At what biaxial strain in the (010) plane does HfTiO4 (Pc) reach a band gap of 3.185 eV, within 0.006 eV? Calculations with PBEsol in ABINIT 10.8.3 can answer that, as follows. Of all the settings one might want, only -1.5, -1, -0.5 and 0 % can actually be computed.

A first run at 0 % comes out at 3.131 eV. At an end of the range, the first value was too low. There is nothing further out to try, so the search steps inward to -1 %, where the value is 3.233 eV. From a straight line through the two most recent results, the target should be at about -0.53 %. The run at -0.5 %, as close as possible to that, gives 3.183 eV. That is within the tolerance, so -0.5 % is the answer, with a value of 3.183 eV. The search took three runs.

To keep track, this table collects each run mentioned above in chronological order.

```
strain (%)  band gap (eV)
0                   3.131
-1                  3.233
-0.5                3.183
```